Among 11 crystals that contain magnesium, one with a minimum direct gap of 4.83 eV, within 0.10 eV, was sought. The minimum direct gap was calculated for one candidate at a time with VASP at the optB86b-vdW level. Values of mean nearest-neighbour distance from earlier calculations are collected below for all candidates.

| candidate | mean nearest-neighbour distance (Å) |
|---|---|
| MgScSe2I (I-4m2) | 2.664 |
| MgO (rock salt) | 2.111 |
| MgGeAs2 (I-42d) | 2.509 |
| NaMgAs (P4/nmm) | 2.782 |
| SrMg2O3 (Immm) | 2.128 |
| MgPb5Te3Se3 (P3m1) | 2.903 |
| MgCd3Se4 (P-43m) | 2.610 |
| MgPbS2 (P3m1) | 2.547 |
| Ba3MgNb2O9 (P-3m1) | 2.166 |
| Mg2Zn3SeS4 (R3m) | 2.385 |
| MgSiAsP (I2_12_12_1) | 2.368 |

Since, for crystals that contain magnesium, a larger mean nearest-neighbour distance has mostly been accompanied by a smaller minimum direct gap in earlier results, candidates are chosen with this in view.

The calculations began with MgPbS2, whose minimum direct gap came out as 1.58 eV.

Since the last result was too low, a candidate with a smaller mean nearest-neighbour distance was taken. For MgO (2.111 Å), 4.79 eV was obtained.

This crystal meets the tolerance and is recorded as the result of the search, which required two runs.